The task was to find which of 11 crystals of space group I4_1/a has an elastic constant C12 of 100 GPa, within 6 GPa. The elastic constant C12 was calculated for one candidate at a time with PET-MAD-S 1.6 in UPET.

From earlier calculations, the mean nearest-neighbour distance was available for every candidate:

```
candidate  mean nearest-neighbour distance (Å)
TiV2H4                                    1.81
GeSnO4                                    1.83
CaWSe4                                    2.45
ZrGeO4                                    1.83
Cu2PdO4                                   1.88
BaWS4                                     2.37
Cu2PtO4                                   1.88
HfGeO4                                    1.83
Li4NF                                     1.93
CaWS4                                     2.32
MgMoO4                                    1.85
```

The candidates were ordered using a trend found in earlier results for crystals of space group I4_1/a: those with a larger mean nearest-neighbour distance mostly had a lower elastic constant C12.

BaWS4 was calculated first. Its elastic constant C12 came out at 27 GPa. With the result too low, the search moved to a smaller mean nearest-neighbour distance: Li4NF (1.93 Å), which gave 43 GPa. To bring the value up, a smaller mean nearest-neighbour distance was needed. TiV2H4, at 1.81 Å, was calculated and returned 111 GPa. Since the value exceeded the target, MgMoO4 was chosen for its larger mean nearest-neighbour distance of 1.85 Å. The result was 118 GPa. MgMoO4 did not follow the rule of thumb: its result moved away from the target. The mean nearest-neighbour distance alone was therefore not decisive, and further candidates were calculated. To bring the value down, a larger mean nearest-neighbour distance was needed. Cu2PdO4, at 1.88 Å, was calculated and returned 103 GPa. This crystal satisfied the criterion, and the search was closed.